Target: a mean nearest-neighbour distance of 2.0747 Å, within 0.0300 Å, among 10 crystals of space group R3m. Each candidate is calculated in turn with PBEsol in GPAW.

Already available for all candidates is the mean atomic mass, shown below.

| candidate | mean atomic mass (u) |
|---|---|
| GeSn3Te4 | 117 |
| HfVSiC | 67 |
| AuBiSeS | 129 |
| VWCN | 65 |
| KVS2 | 39 |
| B2SbN | 39 |
| Ge2SnN4 | 46 |
| TiCdSb2 | 101 |
| Zn5AlAgSn | 73 |
| MgPbSeC | 81 |

Among crystals of space group R3m, a higher mean atomic mass has mostly gone with a larger mean nearest-neighbour distance in earlier results, and the search uses this as a guide. First up is TiCdSb2, at 2.7421 Å. Too high. Moving to a lower mean atomic mass, the next candidate is Ge2SnN4 (46 u), which gives 1.9846 Å. Since the result falls short, HfVSiC is chosen for its higher mean atomic mass of 67 u. Result: 2.2356 Å. The value is above target. A lower mean atomic mass should help, so VWCN (mean atomic mass 65 u) was run next and gives 2.0578 Å. Target of 2.0747 Å met. This crystal is the one the search was after.